Finding the volume per atom that gives Ge (diamond) the wanted pressure

The question here is what volume per atom brings the pressure of Ge (diamond) to −3.8 GPa, to within 0.4 GPa. Calculations with PBEsol+D4 in the unnamed code answer it. Calculations were possible at 21.281, 22.186, 23.545 and 23.997 Å³, and at no other settings.

Run 1 at 23.545 Å³ comes out at −3.0 GPa. The value so far is too high. Since a smaller volume means a higher pressure, the next run goes to 23.997 Å³, which gives −4.0 GPa. Good enough. The search ends here, after two runs in total. An interpolation between runs puts exactly −3.8 GPa at about 23.907 Å³.